Among 11 crystals that contain indium, one is sought whose band gap equals 2.25 eV to within 0.06 eV. Calculations with r2SCAN+rVV10 in VASP 6.6.1 are made for a single candidate at a time. Prior to these calculations, all structures had been relaxed using PBE.

The table below lists the known mean atomic mass of each candidate.

<table>
<tr><th>candidate</th><th>structure</th><th>mean atomic mass (u)</th></tr>
<tr><td>In3Sb2P</td><td>I4/mmm</td><td>103.2</td></tr>
<tr><td>AlGaIn2N4</td><td>Pm</td><td>47.8</td></tr>
<tr><td>Al2GaInN4</td><td>Ama2</td><td>36.8</td></tr>
<tr><td>AlGaInP3</td><td>P3m1</td><td>50.7</td></tr>
<tr><td>Y6ScInN8</td><td>R-3m</td><td>50.3</td></tr>
<tr><td>InNi2Sb</td><td>Pmma</td><td>88.5</td></tr>
<tr><td>AlInSbP</td><td>R3m</td><td>73.6</td></tr>
<tr><td>ScInN2</td><td>R-3m</td><td>46.9</td></tr>
<tr><td>GaIn4Sb5</td><td>I-4m2</td><td>113.8</td></tr>
<tr><td>AlGa3In4N8</td><td>Pm</td><td>50.5</td></tr>
<tr><td>Al2In3As5</td><td>Imm2</td><td>77.3</td></tr>
</table>

The choice is guided by earlier results for crystals that contain indium, in which a higher mean atomic mass usually accompanies a smaller band gap. A first calculation, for InNi2Sb, returns 0.00 eV. With the value below the target, a candidate with a lower mean atomic mass is needed, and Al2GaInN4 (36.8 u) gives 2.26 eV. This crystal is therefore the one being looked for.